The aim is to find the thickness of a film with (001) faces at which the mean nearest-neighbour distance of VC (rock salt) reaches 2.014 Å, within 0.002 Å. Calculations with r2SCAN in VASP 6.6.1 are used to answer this. Runs can be performed at 4.1, 10.3, 16.5 and 22.6 Å, and at no settings in between.

The first run, at 22.6 Å, gives 2.037 Å. The opening run sat at one end of the available settings, and the value it produced was too high. The remaining candidates all lie on one side, so 16.5 Å comes next. Its result is 2.028 Å.

The result moved toward the target without reaching it, and we continue to 10.3 Å, which yields 2.013 Å. Since this falls within the tolerance, the search is finished.

The runs discussed above are summarized below, listed in the sequence in which they were made.

| thickness (Å) | mean nearest-neighbour distance (Å) |
|---|---|
| 22.6 | 2.037 |
| 16.5 | 2.028 |
| 10.3 | 2.013 |